# Finding a target mean nearest-neighbour distance among crystals of three elements

We search 10 crystals of three elements for a mean nearest-neighbour distance of 2.593 Å within 0.020 Å, running PBE in VASP 6.6.1 for one candidate after another. The mean atomic mass of each candidate is already known:

```json
[
  {"candidate": "Zn4SnS5", "structure": "R3m", "mean atomic mass (u)": 54},
  {"candidate": "GdYSb2", "structure": "R-3m", "mean atomic mass (u)": 122},
  {"candidate": "Li3VO4", "structure": "Pmn2_1", "mean atomic mass (u)": 17},
  {"candidate": "Ni3Ag3Sn2", "structure": "R3m", "mean atomic mass (u)": 92},
  {"candidate": "NiPdSn2", "structure": "P-3m1", "mean atomic mass (u)": 101},
  {"candidate": "Pd4SiGe3", "structure": "I4mm", "mean atomic mass (u)": 84},
  {"candidate": "In3As2P", "structure": "P3m1", "mean atomic mass (u)": 88},
  {"candidate": "Ti4Si3Ge", "structure": "Pmmm", "mean atomic mass (u)": 44},
  {"candidate": "Ta5NbC6", "structure": "Cmmm", "mean atomic mass (u)": 89},
  {"candidate": "TiNbSi4", "structure": "Amm2", "mean atomic mass (u)": 42}
]
```

Earlier results for crystals of three elements show that those with a higher mean atomic mass mostly have a larger mean nearest-neighbour distance. This guides the choice of the next candidate.

1. Starting with GdYSb2, we obtain a mean nearest-neighbour distance of 3.114 Å.
2. That is too high, so a crystal with a lower mean atomic mass comes next: Pd4SiGe3, with a mean atomic mass of 84 u. It gives 2.559 Å.
3. Joining the last two results by a straight line gives a mean atomic mass of about 86 u. In3As2P, with 88 u, is nearest among those left and yields 2.629 Å.

No untried candidate has a mean atomic mass between 84 u and 88 u, which is where the results and the search rule place the wanted crystal. The search therefore stops after three runs. Of all results, the one for Pd4SiGe3 came closest, at 2.559 Å.